The aim is the biaxial strain in the (001) plane at which Ge5Sn (P2/m) has a density of 5.292 g/cm³, within 0.010 g/cm³. Runs with SevenNet-l3i5 in SevenNet are used to find it. The available settings are limited to -1.2, 0, +1.2 and +2.4 %.

A first calculation at +1.2 % yields 5.158 g/cm³. It is known that stretching a crystal usually lowers its density. The value so far being too low, -1.2 % was chosen next and gave 5.291 g/cm³. This lies within the tolerance of the target, so the search ends.